We want the biaxial strain in the (0001) plane at which PtSe2 (CdI2 type) has a mean nearest-neighbour distance of 2.5143 Å, give or take 0.0010 Å, and find it with PBE+D3(BJ) in VASP. Only the settings -1.5, -0.75, 0, +0.75 and +1.5 % are available for runs.

The first run, at 0 %, gives 2.5261 Å. So far the result is too high, and we know that stretching a crystal usually moves its atoms apart. That points to −0.75 % as the next setting. It gives 2.5202 Å. A linear estimate from the last two runs gives about −1.50 %. The nearest setting we can use is −1.5 %, and it yields 2.5146 Å. That is close enough to the target of 2.5143 Å, and the search stops after three runs.

Here is the full list of runs from this section, in the order they were run.

```
strain (%)  mean nearest-neighbour distance (Å)
0                                        2.5261
−0.75                                    2.5202
−1.5                                     2.5146
```